The aim is to identify which of 16 crystals that contain hydrogen has a density of 5.42 g/cm³ within 0.20 g/cm³. Candidates are calculated one after another with MACE-MPA-0 in MACE. The following table gives the known mean atomic mass of every candidate.

<table>
<tr><th>candidate</th><th>mean atomic mass (u)</th></tr>
<tr><td>CaBHO3 (P2_1/c)</td><td>17</td></tr>
<tr><td>GaHO2 (Pa-3)</td><td>26</td></tr>
<tr><td>ZrCo2H4 (I4_1/a)</td><td>30</td></tr>
<tr><td>CsH (rock salt)</td><td>67</td></tr>
<tr><td>ScGe3H3O6 (R3m)</td><td>28</td></tr>
<tr><td>KBH4 (F-43m)</td><td>9</td></tr>
<tr><td>K2Na2HCl3 (I4/mmm)</td><td>29</td></tr>
<tr><td>MgCuSn2H6 (Amm2)</td><td>33</td></tr>
<tr><td>TiH (P4_2/mmc)</td><td>24</td></tr>
<tr><td>CaNiH3 (cubic perovskite)</td><td>20</td></tr>
<tr><td>HfFeH2 (Cmmm)</td><td>59</td></tr>
<tr><td>V2H (I4_1/amd)</td><td>34</td></tr>
<tr><td>CsH (CsCl type)</td><td>67</td></tr>
<tr><td>LiZnP2HO7 (P-1)</td><td>21</td></tr>
<tr><td>GaSnPbH (P3m1)</td><td>99</td></tr>
<tr><td>Mg2InTlH6 (P4/mmm)</td><td>37</td></tr>
</table>

For crystals that contain hydrogen, it is known from earlier results that a higher mean atomic mass is mostly accompanied by a higher density. This trend is used to select the next candidate. The first candidate is V2H, for which a density of 5.81 g/cm³ is obtained. A lower mean atomic mass is sought in the next candidate because the last result lies above the target. This leads to ZrCo2H4, with 30 u, which gives 6.67 g/cm³. The calculation of ZrCo2H4 does not follow the rule of thumb, as the result moved away from the target. Other factors besides the mean atomic mass are thus involved, and the search continues. A lower mean atomic mass is sought in the next candidate because the last result lies above the target. This leads to CaBHO3, with 17 u, which gives 2.51 g/cm³. From the last two results, a linear estimate points to a mean atomic mass of roughly 26 u. Among those left, GaHO2 is closest with 26 u. It returns 5.52 g/cm³. This crystal is therefore accepted as the one looked for, and the search is concluded.